Our target is an electron affinity of 2.922 eV, within 0.060 eV, among 8 films with (11-20) faces. The electron affinity is calculated one crystal at a time with HSE03 in the unnamed plane-wave code. For the structures, we relied on a prior relaxation with PBEsol. Earlier calculations give us the band gap of every candidate, listed below.

| candidate | crystal structure | film | band gap (eV) |
|---|---|---|---|
| AlGa4P5(11-20) | R3m | 3.9 Å | 2.44 |
| AlBiO3(11-20) | R-3 | 7.6 Å | 3.62 |
| ScInO3(11-20) | R3c | 5.4 Å | 3.16 |
| ZnCdO2(11-20) | P3m1 | 6.8 Å | 2.07 |
| ScZnGaO4(11-20) | R3m | 6.5 Å | 4.10 |
| ScAlGaN3(11-20) | P3m1 | 4.8 Å | 2.23 |
| Li2NbBiO6(11-20) | R-3 | 5.2 Å | 2.41 |
| AlIn4As2P3(11-20) | R3m | 6.2 Å | 0.96 |

Earlier results for films with (11-20) faces show that those with a larger band gap mostly have a smaller electron affinity. We use this to guide the choice. Starting with Li2NbBiO6(11-20), we get 5.280 eV. The value is too high. Going to a larger band gap, the next candidate is ScZnGaO4(11-20) at 4.10 eV, giving 2.937 eV. Close enough to 2.922 eV. This crystal is the one we were after.